# Adjusting the biaxial strain in the (001) plane to set the in-plane stress of TiNbN2 (P4/mmm)

For TiNbN2 (P4/mmm), the aim was to find the biaxial strain in the (001) plane at which the in-plane stress came to −15.16 GPa, to within 1.00 GPa. This was done by calculations with HSE06, using VASP. No settings other than -1.6, -0.8, +0.8 and +1.6 % could be used for the runs.

Starting at +0.8 %, the calculation gave 6.25 GPa. So far the result had been too high. It is known that more stretching needs more tensile stress. The search therefore moved to −0.8 %, and this gave −7.10 GPa. A straight line through the two most recent runs met the target at roughly −1.77 %. Since −1.6 % was the nearest available setting, it was taken next. It gave −14.89 GPa. This result met the target of −15.16 GPa within the tolerance, which ended the search after three runs.